Which of the crystals that contain selenium has the wanted minimum direct gap

Question: which of 11 crystals that contain selenium has a minimum direct gap of 0.547 eV, within 0.040 eV? We calculate the minimum direct gap one candidate at a time, using PBE in VASP 6.6.1. All calculations start from structures relaxed with PBEsol.

The table below gives the known mean atomic mass of each candidate.

| candidate | structure | mean atomic mass (u) |
|---|---|---|
| Rb2Se3 | Cmc2_1 | 82 |
| Ta2Pt3Se8 | Pbam | 121 |
| Pb2SeS | R-3m | 131 |
| Cd8SeS7 | P3m1 | 75 |
| Ge3Sn3Te3SeS2 | Cm | 92 |
| ZrSe2 | P2_1/c | 83 |
| Mg3Cd3SeS5 | Pmm2 | 54 |
| SnPb4TeSe4 | R3m | 139 |
| Cu4SeO | P-43m | 58 |
| ZnCd2SeS2 | Imm2 | 72 |
| ZrHf2TiSe8 | I-4 | 94 |

Earlier results for crystals that contain selenium show a trend. Those with a higher mean atomic mass mostly have a smaller minimum direct gap. We use this to guide the choice.

Candidate 1 is ZnCd2SeS2. It gives 1.163 eV.

Since the value is too high, we look for a higher mean atomic mass. Ta2Pt3Se8 has 121 u. It gives 0.554 eV.

This crystal matches the target within the tolerance. The search is done.